## Which share of V replaced by W gives TaVC2 (P-6) the lattice parameter a I wanted

I wanted to find the share of V replaced by W at which TaVC2 (P-6) has a lattice parameter a of 5.105 Å, give or take 0.010 Å, and used PBEsol in VASP to get there. Keep in mind that I can only compute at 0, 33.3, 66.7 and 100 %.

I started at 100 % and got 5.216 Å. With the first run placed at one end of the range of settings and its result too high, all remaining candidates lie on a single side. Among them, 33.3 % comes next, and it gives 5.107 Å. This is close enough to 5.105 Å, so no further runs were needed.